The search covers 16 crystals of space group F-43m and looks for a mean nearest-neighbour distance of 2.48 Å within 0.03 Å. Each candidate is calculated in turn with MACE-MPA-0 in MACE.

Each candidate is listed with its known mean atomic mass:

```
candidate,mean atomic mass (u)
GaCoNiCu,62.7
BaNaTiBiO6,51.3
InCuAgPd,98.2
Ga4CdSnO8,45.6
MnAgPtGe,107.6
MgZnIn4O8,48.4
Sc2InPd,77.8
NbTeS,84.2
AlCdNiCu,65.4
HfTiO4,48.4
TaAlAgIr,127.0
TiNiWMo,96.6
LiMgPdSn,64.1
KLaZrRuO6,46.6
LiMgAuSn,86.7
TiAlIr4,140.6
```

Earlier results for crystals of space group F-43m indicate that those with a higher mean atomic mass mostly have a larger mean nearest-neighbour distance, and the search uses this.

1. The search starts with TiNiWMo, whose mean nearest-neighbour distance comes out as 2.67 Å.
2. Too high. A candidate with a lower mean atomic mass is next, Sc2InPd (77.8 u), which gives 2.94 Å.
3. The result for Sc2InPd moved away from the target, against the rule of thumb, so mean atomic mass is not all that counts. The search continues. Next, with a lower mean atomic mass: KLaZrRuO6 (46.6 u), giving 2.17 Å.
4. The last two results give a linear estimate of about 59.2 u for the mean atomic mass, so GaCoNiCu, at 62.7 u, is next. It gives 2.48 Å.

This crystal is the match, found after four runs.